The goal is the thickness of a film with (110) faces at which Ti2Ag (I4/mmm) has a surface energy of 1.762 J/m², to within 0.005 J/m². Runs use PET-OMAD-S in UPET 0.3.1. Settings available for runs: 4, 8.1, 12.1 and 16.1 Å. Intermediate values are not covered.

The search begins at 16.1 Å, with a result of 1.856 J/m². 12.1 Å is tried next and gives 1.855 J/m². It was the only direction left, because the first run used an extreme setting and its value was too high. Still short of the target, so we continue in the same direction to 8.1 Å and get 1.847 J/m². The last step went the right way but not far enough, so the next run is at 4 Å. It gives 1.763 J/m². That is close enough to the target of 1.762 J/m², and no further runs are needed.

The following table gives every run from this page in the order it was made.

\begin{tabular}{lr}
\hline
thickness (Å) & surface energy (J/m²) \\
\hline
16.1 & 1.856 \\
12.1 & 1.855 \\
8.1 & 1.847 \\
4 & 1.763 \\
\hline
\end{tabular}